Using G0W0@PBE in VASP, we search for the pressure that brings the band gap of LiAlO2 (R-3m) to 9.60 eV, accepting any result within 0.02 eV. Before these calculations, the structures had already been relaxed with PBEsol. The available settings are 0, 1.5, 3 and 4.5 GPa, and any answer must come from this list.

The search begins at 0 GPa, with a result of 9.25 eV. The first run already used the setting at the end of the range, and its value came out too low. Only settings on one side remain, so the next run used 1.5 GPa, which gave 9.37 eV.

A linear estimate from the two most recent runs gives about 4.4 GPa. The nearest available setting is 4.5 GPa, which yields 9.60 eV. This lies close enough to the target value of 9.60 eV, so no further runs are needed.

Here is the full list of runs described in this section, in the order in which they were carried out.

```
pressure (GPa)  band gap (eV)
0                        9.25
1.5                      9.37
4.5                      9.60
```